**Finding the pressure that gives ZnPb2Te2Se (P3m1) a target volume per atom**

This work finds, by PET-OMat-S calculations with UPET 0.3.1, the pressure for which the volume per atom of ZnPb2Te2Se (P3m1) equals 29.14 Å³ to within 0.20 Å³. We considered exclusively the values 0, 1.5, 3 and 6 GPa.

The first run, at 0 GPa, gives 31.27 Å³. At this stage the result is too high. It is known that pressure lowers the volume per atom. The search therefore moves to 3 GPa, which yields 27.88 Å³.

A straight line through the last two runs reaches the target near 1.9 GPa. The nearest available setting, 1.5 GPa, gives 29.09 Å³. This value is within the tolerance, and the search stops here after three runs.